## Picking a crystal from single layers that contain selenium by its minimum direct gap

This search aims to find which of 10 single layers that contain selenium reaches a minimum direct gap of 1.46 eV, to within 0.05 eV. The calculations use PBEsol in VASP, one crystal after another.

Each candidate's mean nearest-neighbour distance has been calculated before, and those values are collected below.

```
candidate     mean nearest-neighbour distance (Å)
CdGeSe2                                     2.579
P2Se3                                       2.285
WMoSe3S                                     2.458
Cs2Se                                       3.471
Ga3In3Te2Se4                                2.559
Sc5BiTe7Se2                                 2.802
GaIn2Sb3Se9                                 2.699
AlSbTeSe2                                   2.730
BiAs5Te7Se2                                 2.774
Ga4TeSe2S                                   2.437
```

Among single layers that contain selenium, the mean nearest-neighbour distance and the minimum direct gap tend to move in opposite directions in earlier results, so a larger mean nearest-neighbour distance points to a smaller minimum direct gap. This helps decide where to look.

The calculation begins with AlSbTeSe2 and returns 0.55 eV.

That is too low, so the next candidate should have a smaller mean nearest-neighbour distance: P2Se3, with 2.285 Å. It gives 2.00 eV.

Following a straight line through the last two points leads to a mean nearest-neighbour distance of about 2.451 Å. The best match left is WMoSe3S, with 2.458 Å, and the calculation returns 1.55 eV.

That is too high, so the next candidate should have a larger mean nearest-neighbour distance: Ga3In3Te2Se4, with 2.559 Å. It gives 1.23 eV.

After four runs, the search ends without a match. Judging by the results gathered so far and the rule that steered the search, the crystal we are looking for should have its mean nearest-neighbour distance somewhere between 2.458 Å and 2.559 Å, yet none of the candidates still untried falls in that window. The nearest result came from WMoSe3S, at 1.55 eV.